Lattice parameter b of MnFe3CoNi3 (Pmm2) as a function of pressure

The question is: what pressure brings the lattice parameter b of MnFe3CoNi3 (Pmm2) to 7.994 Å, to within 0.005 Å? The calculations use PBEsol in the unnamed plane-wave code. Runs can be done at 0, 3, 6 and 9 GPa, and at no other setting.

At 0 GPa, the first run gives 8.027 Å. The next run uses 6 GPa and gives 7.959 Å. This choice follows from two facts: the value so far is too high, and pressure usually shortens the lattice parameters. A linear estimate from the last two runs puts the target near 2.9 GPa. We use the closest available setting, 3 GPa. It gives 7.992 Å. This lies within the tolerance around the target, and the search is complete after three runs.